The question is at which pressure the density of Cr4AlCuS8 (F-43m) reaches 4.10 g/cm³, to within 0.03 g/cm³. Calculations with VASP at the PBEsol level are used to answer it. Calculations are, however, available only at 0, 4, 8 and 12 GPa, so the answer must be drawn from these settings alone.

The calculation at 12 GPa returns 4.29 g/cm³.

4 GPa is the setting taken next. The reasoning is straightforward: the value is at present too high, and pressure raises the density. At 4 GPa the calculation gives 4.04 g/cm³.

With the target enclosed by the runs at 4 GPa and 12 GPa, the calculation is repeated at 8 GPa, which gives 4.17 g/cm³.

No setting meets the requirement. The target of 4.10 g/cm³ lies between the results for 4 GPa and 8 GPa, which are neighbouring settings, but neither result is within the tolerance. The closer of the two is 4 GPa, with 4.04 g/cm³. Linear interpolation between them reaches the target at about 5.8 GPa.